**Locating a target band gap for Cd4TeSeS2 (Amm2) by scanning the biaxial strain in the (100) plane**

We determine the biaxial strain in the (100) plane at which the band gap of Cd4TeSeS2 (Amm2) reaches 0.355 eV within 0.010 eV, using PBEsol calculations in GPAW 26.7.0. Runs are available at -1.6, -0.8, 0 and +0.8 % and at no intermediate values.

Initially, at 0 %, the value is 0.283 eV.

Below target after one run, the search continues at -0.8 %, with a result of 0.360 eV.

Since this matches the target of 0.355 eV within the tolerance, no further runs are needed.

Between the runs, interpolation puts exactly 0.355 eV at approximately -0.748 %.